### Finding the wanted bulk modulus among crystals that contain magnesium

We search 12 crystals that contain magnesium for a bulk modulus of 131 GPa, with a tolerance of 4 GPa. Candidates are calculated one by one using MACE-MPA-0 in MACE.

The following table gives the mean nearest-neighbour distance of the candidates, taken from earlier calculations.

| candidate | structure | mean nearest-neighbour distance (Å) |
|---|---|---|
| Mg4CdO5 | I4/m | 2.0917 |
| MgZn5Se6 | P3m1 | 2.4981 |
| Mg3FeS8 | R-3 | 2.2519 |
| MgZn2Se3 | P3m1 | 2.5157 |
| MgZnCd2Se4 | P222_1 | 2.5729 |
| MgZn2Te3 | P3m1 | 2.7172 |
| MgZn5O6 | Cm | 1.9969 |
| MgZnS2 | P-4m2 | 2.3958 |
| Mg3Cd2Se2S3 | R3m | 2.5336 |
| MgSiO3 | R-3 | 1.8293 |
| MgZn2CdGe2O8 | Imm2 | 1.9682 |
| MgSc2Si2O8 | P-3c1 | 1.7272 |

For crystals that contain magnesium, earlier results link a larger mean nearest-neighbour distance to a lower bulk modulus in most cases. The choice of candidates follows this rule.

The first candidate is MgZnS2. Its bulk modulus comes out as 64 GPa.

This is too low, so the next candidate has a smaller mean nearest-neighbour distance: MgZn2CdGe2O8, with 1.9682 Å. It gives 142 GPa.

The last two results, joined by a straight line, point to a mean nearest-neighbour distance near 2.0285 Å. Running MgZn5O6, whose mean nearest-neighbour distance of 1.9969 Å is the nearest among those left, gives 129 GPa.

The result matches the target of 131 GPa, so this is the crystal sought. The search ends after three runs.